# Searching among crystals that contain sulfur for a target band gap

Which of 10 crystals that contain sulfur has a band gap of 1.615 eV, within 0.100 eV? To answer this, the band gap was calculated one candidate at a time using MS2 in VASP. For the structures, I used geometries that had been relaxed earlier with PBEsol. For each candidate, the mean atomic mass is already known, as shown in the table below.

| candidate | mean atomic mass (u) |
|---|---|
| AlHS2 (Pnma) | 23.0 |
| CdSO4 (Pmn2_1) | 34.7 |
| Mg2TeS (R3m) | 52.1 |
| Hg3Pb3TeSe2S3 (P31m) | 133.8 |
| GePbSeS (Pmn2_1) | 97.7 |
| LiFeS2 (P-3m1) | 31.7 |
| RuS2 (Pa-3) | 55.1 |
| Zn3HgTe3S (P3m1) | 101.4 |
| LaNbPb2S6 (Pmm2) | 83.9 |
| Mg4CdS5 (P3m1) | 37.0 |

Previous results for crystals that contain sulfur reveal a tendency for a higher mean atomic mass to accompany a smaller band gap, and the candidates were chosen with this in mind. I started with Mg4CdS5, and its band gap comes out as 2.646 eV. As this is too high, a crystal with a higher mean atomic mass was needed, so RuS2 (mean atomic mass of 55.1 u) came next and gave 0.935 eV. The last two results give a straight line that reaches the target at a mean atomic mass of roughly 47.9 u, and Mg2TeS, whose mean atomic mass of 52.1 u is nearest among those left, gives 2.034 eV. Because none of the untried candidates has a mean atomic mass between 52.1 u and 55.1 u, which is where the results and the search rule place the wanted crystal, we stopped after three runs. The closest value belonged to Mg2TeS, namely 2.034 eV.